# Picking a crystal by its maximum zone-centre phonon frequency without LO shift among crystals of space group R-3m

Out of 15 crystals of space group R-3m, we want the one with a maximum zone-centre phonon frequency without LO shift of 342.5 cm⁻¹, within 20.0 cm⁻¹. Candidates are calculated in turn with SevenNet-l3i5, using SevenNet.

We already have the bulk modulus for all candidates from earlier calculations. Here they are.

```
candidate,bulk modulus (GPa)
SrPbF4,66.16
SrZnO2,60.55
Hf2Ta2NbC5,280.02
Al4InN5,259.44
Ca4ZnO5,110.67
Gd2PSe,69.08
TiSn3S8,37.67
GeSb2S4,27.39
CaLi2Mn3O8,79.57
ScAgF4,71.70
CaPbF4,69.16
Li4NbZn3O8,92.67
Nb3N2,193.96
Fe6SiSn,158.15
ScAlSiO,84.24
```

We can use what is known for crystals of space group R-3m. In earlier results, those with a higher bulk modulus mostly had a higher maximum zone-centre phonon frequency without LO shift, so that is how we pick.

For Li4NbZn3O8, the first candidate, the maximum zone-centre phonon frequency without LO shift is 630.6 cm⁻¹. Too high, which points to a lower bulk modulus. GeSb2S4, at 27.39 GPa, gives 360.7 cm⁻¹. So this crystal is the one we were looking for.